For K4ZnP2 (R-3m), the biaxial strain in the (0001) plane is sought that yields a minimum direct gap of 2.144 eV, with a tolerance of 0.010 eV. Answers are obtained from B3LYP calculations carried out with VASP. Prior to these calculations, all structures had been relaxed using PBEsol. Calculations could be carried out only at 0, +1.5, +3 and +4.5 %.

An initial calculation at 0 % yields 2.215 eV. A result that is too high at the outermost setting leaves only one direction open. The subsequent run therefore used +3 %, for which the value was 2.078 eV. A linear estimate based on the last two runs places the target near +1.6 %. The closest available setting is +1.5 %, which yields 2.148 eV. With this result inside the tolerance, the search is complete after three runs in total.